Tuning the mean nearest-neighbour distance of Ti4CN3 (Pmmm) through the pressure

To find out at which pressure the mean nearest-neighbour distance of Ti4CN3 (Pmmm) equals 2.110 Å to within 0.001 Å, a series of MACE-MPA-0 calculations was run in MACE. Only the settings 0, 3, 6, 9 and 12 GPa were available for the runs.

The search begins at 0 GPa, where the result is 2.117 Å.

Physics gives a clear hint here: pressure usually brings the atoms closer together. With the value too high, the next setting to try was 3 GPa, and it produced 2.109 Å. This meets the target of 2.110 Å within the tolerance, which brought the search to an end.